The longitudinal speed of sound of crystals that contain hafnium: locating a target value

Among 12 crystals that contain hafnium, one is to be found whose longitudinal speed of sound equals 4.757 km/s within a tolerance of 0.100 km/s. The candidates are calculated one after another, with SevenNet-l3i5 in SevenNet. The following values of the volume per atom are available from earlier calculations.

| candidate | structure | volume per atom (Å³) |
|---|---|---|
| HfSi5Ge6 | C2 | 22.73 |
| HfZnF6 | Fm-3m | 16.67 |
| Hf3Ti5N8 | P-4m2 | 10.50 |
| HfTi2Pb3O9 | P4mm | 14.16 |
| ZrHfCrN3 | Imm2 | 11.05 |
| HfSiC2 | P3m1 | 13.29 |
| HfCo2SiGe | Cmcm | 13.93 |
| Sc2HfSiO7 | Cm | 13.34 |
| Hf5SN5O | Cm | 13.15 |
| HfTiCd2O6 | R3 | 12.34 |
| Hf7TiC5 | Cm | 15.14 |
| HfTi2SiO8 | Pmmm | 10.67 |

Earlier results for crystals that contain hafnium show that those with a larger volume per atom mostly have a lower longitudinal speed of sound. This is used to guide the choice of the next candidate. A first calculation is made for Sc2HfSiO7, giving 6.260 km/s. As the result is too high, HfZnF6 is taken next, its volume per atom of 16.67 Å³ being larger. The calculation gives 5.337 km/s. The value lies above the target. A candidate with a larger volume per atom is therefore needed, and HfSi5Ge6, with 22.73 Å³, is calculated, giving 4.684 km/s. This crystal is therefore the one sought, and the search is ended.